This section describes a search: at which share of Zr replaced by Nb does the lattice parameter a of ZrC (rock salt) come to 4.5452 Å, within 0.0100 Å? The calculations were done with PET-MAD-S 1.6, using UPET. For this question the available settings are 0, 33.3, 66.7 and 100 %. Intermediate values cannot be run.

The search begins at 0 %, with a result of 4.7238 Å.

Because the first run already sat at the end of the range and came out too high, every remaining setting lies on one side of it. We therefore continued with 33.3 % and obtained 4.6260 Å.

A linear estimate from the last two runs puts the target near 61 %. We run at 66.7 %, the closest setting available, and get 4.5504 Å.

This is within the tolerance, so the search ends here.